**Selection of a crystal with a given minimum direct gap from crystals that contain aluminium**

The question is which of 8 crystals that contain aluminium has a minimum direct gap of 0.86 eV, within 0.10 eV. The minimum direct gap is calculated for one candidate at a time with LDA in GPAW. All structures had been relaxed beforehand, with PBEsol. The mean atomic mass is already known for each candidate and is listed below.

| candidate | mean atomic mass (u) |
|---|---|
| LaAlO3 (cubic perovskite) | 42.8 |
| LuSc2AlO6 (P-6m2) | 38.8 |
| AlInCu2Te4 (I-4) | 97.4 |
| Al3GaO6 (R-3) | 24.7 |
| Al3AsP2 (P3m1) | 36.3 |
| Al2Ga2SbAs3 (R3m) | 67.5 |
| AlGa2AsP2 (I-4m2) | 50.5 |
| MgAl4HgO8 (F-43m) | 32.9 |

Earlier results for crystals that contain aluminium show that those with a higher mean atomic mass mostly have a smaller minimum direct gap. This was used to guide the choice of candidates.

MgAl4HgO8 is calculated first, and its minimum direct gap comes out as 2.49 eV. The value lies above the target, and a candidate with a higher mean atomic mass is taken: Al2Ga2SbAs3 (67.5 u), which gives 0.25 eV. The linear estimate from the last two results is a mean atomic mass of about 58.1 u. The remaining candidate nearest to that is AlGa2AsP2, at 50.5 u, and it gave 1.31 eV. Search outcome: no match. According to the guiding rule and the values computed so far, the wanted crystal should have a mean atomic mass in the range 50.5 u to 67.5 u. No candidate left untested falls within this range. The closest value, 1.31 eV, was given by AlGa2AsP2.